Matching a wanted mean nearest-neighbour distance with one of the crystals of space group P6_3mc

Here the search runs over crystals, not settings: 9 crystals of space group P6_3mc, each calculated in turn with SevenNet-l3i5 in SevenNet 0.13.0, until one has a mean nearest-neighbour distance of 2.002 Å within 0.030 Å.

Each candidate's mean atomic mass is already available:

| candidate | mean atomic mass (u) |
|---|---|
| AlNO4 | 17 |
| TiSiC2 | 25 |
| CdS | 72 |
| Cd3Te2Se | 112 |
| Zn3Te2Se | 88 |
| HfSiC2 | 58 |
| SiC | 20 |
| VAlO4 | 24 |
| Mg2SeS | 40 |

In earlier results for crystals of space group P6_3mc, the mean nearest-neighbour distance mostly rises with the mean atomic mass, so a higher mean atomic mass points to a larger mean nearest-neighbour distance. This guides our choice.

1. We start with VAlO4. Its mean nearest-neighbour distance comes out as 1.733 Å.
2. Since the value is too low, the next candidate has a higher mean atomic mass: Mg2SeS with 40 u, giving 2.501 Å.
3. Draw a straight line through the last two results: it reaches the target at a mean atomic mass of about 30 u. Among those left, TiSiC2 with 25 u is nearest. Its result is 1.922 Å.

The search ends here without a match. From the results so far and the search rule, the crystal we want should have a mean atomic mass between 25 u and 40 u, but none of the untried candidates falls in that range. The closest result was that of TiSiC2, at 1.922 Å.